### Which of the films that contain tin has the wanted ionisation energy

I am looking for a crystal among 11 films that contain tin whose ionisation energy is 4.66 eV, within 0.10 eV. Each candidate is calculated in turn with PBE in VASP. Below, the candidates are listed with their band gap, taken from earlier calculations.

| candidate | crystal structure | film | band gap (eV) |
|---|---|---|---|
| SnO2(100) | Pbcn | 4.8 Å | 1.335 |
| SnSe(001) | rock salt | 12.0 Å | 0.508 |
| Si2GeSn(11-20) | P3m1 | 8.2 Å, H-capped | 1.393 |
| Si3Ge2Sn(100) | Imm2 | 8.1 Å, H-capped | 0.891 |
| SnPb2S3(110) | I4/mmm | 11.9 Å | 1.161 |
| SnS2(110) | Fd-3m | 10.5 Å | 0.891 |
| SnPb4Te2Se3(11-20) | R3m | 8.9 Å | 0.965 |
| Sr2ZrSnO6(100) | I4/m | 8.7 Å | 2.520 |
| ZnSnO3(10-11) | R-3 | 8.9 Å | 1.197 |
| Ca2Zn3SnSb4(10-11) | – | 14 Å, Sn at the surface | 0.357 |
| CdSn2Te3(10-10) | P-3m1 | 11.6 Å | 0.344 |

Among films that contain tin, the band gap and the ionisation energy have mostly risen together in earlier results: where the band gap is larger, the ionisation energy is usually higher. The search uses this as a guide. Ca2Zn3SnSb4(10-11) is calculated first and gives 3.67 eV. The result is below the target. I turn to a crystal with a larger band gap, Si3Ge2Sn(100) (0.891 eV), which gives 4.50 eV. A straight line through the last two results puts the target at a band gap of about 0.994 eV. Of those left, SnPb4Te2Se3(11-20) comes nearest (0.965 eV). It gives 4.70 eV. So this is the crystal that fits the target of 4.66 eV. The search ends after three runs.